# Finding the biaxial strain in the (0001) plane that gives ScGa2InO6 (R3) a target volume per atom

The target is a volume per atom of 11.44 Å³ for ScGa2InO6 (R3), with a tolerance of 0.02 Å³. We vary the biaxial strain in the (0001) plane and compute each setting with PBE in VASP 6.6.1. The setup permits runs at 0, +0.8, +1.6 and +2.4 %. No intermediate or further settings enter the calculation.

Starting at 0 %, we find 11.34 Å³. The current value is too low. Since stretching a crystal usually gives it more volume, the search moves to +0.8 %, which gives 11.45 Å³. The value falls within the tolerance. We stop the search. An interpolation between the runs gives 11.44 Å³ at roughly +0.727 %.